At which share of Bi replaced by Sb does the volume per atom of Li3Bi (I4/mmm) reach 17.1 Å³, within 0.1 Å³? We answer this with PBEsol calculations in the unnamed code. We can only run the calculations at 0, 33.3, 66.7 and 100 %.

We start at 33.3 %. The result is 17.9 Å³. This is too high. One run does not show which way to go, so we try 100 %. It gives 17.1 Å³. This is within the tolerance, so the search ends.